Which biaxial strain in the (001) plane brings Hf2TaNbC4 (C2/m) to the wanted density

At which biaxial strain in the (001) plane does Hf2TaNbC4 (C2/m) reach a density of 12.05 g/cm³, within 0.01 g/cm³? I worked this out with PET-OMat-S calculations in UPET. Keep in mind that the calculations can only be done at -1.5, -1, -0.5 and 0 %.

The run at 0 % came first, with 11.88 g/cm³. With the current value too low, and given that stretching a crystal usually lowers its density, the sensible next step was -0.5 %. It produced 11.97 g/cm³. The last two runs, joined by a straight line, point to roughly -0.94 %. I used -1 %, the closest available, and it gave 12.05 g/cm³. Since that falls inside the tolerance, no further runs were needed. In total it took three runs.